Finding the share of Pb replaced by Ge that gives Pb4Te2SeS (Pmm2) the wanted formation energy

I looked for the share of Pb replaced by Ge that brings the formation energy of Pb4Te2SeS (Pmm2) to -0.229 eV/atom, within 0.010 eV/atom, using PBE in Quantum ESPRESSO. Keep in mind that runs are only possible at 0, 25, 50, 75 and 100 %, so the answer has to be one of those settings.

The first run, at 0 %, gives -0.461 eV/atom. That first value was too low, and because it came from the setting at the edge of the range, there's just one direction left to try. 25 % came next and gave -0.371 eV/atom. From the last two runs, a linear estimate gives about 64 %. The next run is at 75 %, the closest setting available, and it gives -0.207 eV/atom. The target lies between the results at 25 % and 75 %, so the next run is at 50 %, in between. It gives -0.256 eV/atom. No setting hits the target here. 50 % and 75 % are neighbours, and -0.229 eV/atom lies between their results, but neither lands within the tolerance. The closest is 75 %, with -0.207 eV/atom. A straight line between the two results reaches -0.229 eV/atom at about 64 %.